The density of Ba2ZrTiO6 (P4/mmm) should come to 6.073 g/cm³, within 0.020 g/cm³. I search over the biaxial strain in the (110) plane, with PET-MAD-S 1.6 in UPET 0.3.1. Runs are possible at -2, -1, 0, +1 and +2 % only.

At 0 % the result is 6.147 g/cm³. So far the result is too high. I know that stretching a crystal usually lowers its density. That points to +1 %, and there I got 6.061 g/cm³.

+1 % meets the target with 6.061 g/cm³. I needed two runs. An interpolation between runs puts 6.073 g/cm³ at about +0.86 %.